The transverse speed of sound of crystals of the Cu3Au type and the search for a specified value

Calculations with PET-OMAD-S, performed in UPET 0.3.1 for one candidate at a time, are used to find which of 12 crystals of the Cu3Au type has a transverse speed of sound of 2.03 km/s to within 0.06 km/s. The table below lists the volume per atom of the candidates, taken from earlier calculations.

| candidate | volume per atom (Å³) |
|---|---|
| YPt3 | 16.7 |
| InCu3 | 13.6 |
| CdPt3 | 15.7 |
| Cu3As | 12.6 |
| YSn3 | 25.1 |
| AgMo3 | 15.4 |
| CuAg3 | 15.4 |
| ZrPd3 | 15.6 |
| Ni3Si | 10.4 |
| NaPb3 | 28.6 |
| ScPd3 | 15.4 |
| LaSn3 | 26.6 |

For crystals of the Cu3Au type, earlier results indicate that the transverse speed of sound is mostly lower where the volume per atom is larger. This trend is used to choose the next candidate.

Starting with Ni3Si, one obtains a transverse speed of sound of 3.65 km/s. This is too high, so a crystal with a larger volume per atom is taken next. The choice is YSn3, with a volume per atom of 25.1 Å³, and it gives 1.11 km/s. The value is below the target. A smaller volume per atom is therefore sought, and CdPt3 (15.7 Å³) is calculated next, giving 1.76 km/s. A linear estimate from the two latest results gives a volume per atom of approximately 11.8 Å³. Of the candidates not yet calculated, Cu3As lies nearest at 12.6 Å³, and it yields 1.98 km/s. Accordingly, this is the crystal sought, and the search is concluded.